### Screening crystals that contain hafnium for a target effective hole mass

The target is an effective hole mass of 0.316 mₑ ± 0.050 mₑ. Among 10 crystals that contain hafnium, candidates are calculated one by one using PBEsol (VASP).

Previously calculated band gaps for all candidates are as follows.

```
candidate            band gap (eV)
HfTi2Pb3O9 (P4/mmm)            1.6
Sr2HfSnS6 (P-3m1)              0.5
Zr3Hf3S2N6O (Cm)               1.1
ZrHfCd2O6 (R3)                 2.5
ZrHf3Sn4S16 (P2/m)             0.3
HfSnO4 (P-4m2)                 1.9
HfSi2C3 (P6_3mc)               0.9
Zr2HfSnO8 (Amm2)               2.9
HfSnN2F2 (P-4m2)               1.6
SrHfTiPbO6 (Pmm2)              2.4
```

Earlier results for crystals that contain hafnium show that a larger band gap mostly accompanies a larger effective hole mass. This trend guides the choice of candidates. Starting with Zr3Hf3S2N6O, the effective hole mass is 0.578 mₑ. The next candidate, HfSi2C3, has a smaller band gap of 0.9 eV, chosen because the last result was too high. Its result is 0.465 mₑ. The last two points, taken as linear, give a band gap of about 0.6 eV for the target. The nearest remaining candidate, Sr2HfSnS6 with 0.5 eV, gives 0.591 mₑ. For Sr2HfSnS6, the deviation from the target increased against expectation. Band gap alone does not determine the outcome. Since the result is too high, the next candidate has a smaller band gap. ZrHf3Sn4S16, with 0.3 eV, gives 0.336 mₑ. This crystal is therefore identified as the one sought, and no further candidates are examined.